Matching a wanted bulk modulus among crystals that contain oxygen

Candidate by candidate, SevenNet-l3i5 calculations in SevenNet test 12 crystals that contain oxygen for a bulk modulus within 7.0 GPa of 278.3 GPa.

Earlier work has calculated the volume per atom for all candidates. The table lists them.

| candidate | structure | volume per atom (Å³) |
|---|---|---|
| La4Se3SO2 | Pmc2_1 | 25.4 |
| AgBiTeO | P4/nmm | 21.8 |
| ZnAl4SnO8 | C2/m | 10.9 |
| Zn3CdS2O2 | Amm2 | 17.9 |
| SiGePb2O8 | C2/m | 11.6 |
| TiIrO4 | Cmmm | 10.9 |
| Li2Al3AgO6 | C2/m | 9.5 |
| Ce2LuYO6 | P3m1 | 14.5 |
| ScInO3 | R32 | 12.6 |
| KNa2AsO4 | I-42m | 15.8 |
| AlInCu2O4 | P2/m | 12.1 |
| SiO2 | rutile | 8.0 |

Among crystals that contain oxygen, a larger volume per atom mostly goes with a lower bulk modulus, according to earlier results. The search uses this to pick its next candidate. The first candidate is ScInO3, and its bulk modulus comes out at 163.3 GPa. Since the value lies below the target, we choose SiO2 for its smaller volume per atom, 8.0 Å³. Its result is 276.6 GPa. With that, the search finds its crystal and ends.